# On the share of Si replaced by Sn required for a target density in Si3GeO8 (P2/m)

Calculations with PBEsol in the unnamed plane-wave code serve to establish the share of Si replaced by Sn at which Si3GeO8 (P2/m) attains a density of 6.7 g/cm³, within 0.1 g/cm³. The available runs are restricted to the settings 0, 33.3, 66.7 and 100 %.

The search starts at 0 %, where the result is 4.8 g/cm³. Because the initial run was made at the extreme setting and its value was too low, the search could continue in one direction only. At 66.7 % the value is 6.2 g/cm³.

A linear estimate from the last two runs places the target near 91 %. The closest setting available, 100 %, yields 6.7 g/cm³. The value is within the tolerance of the target, so the search stops here, after three runs in total.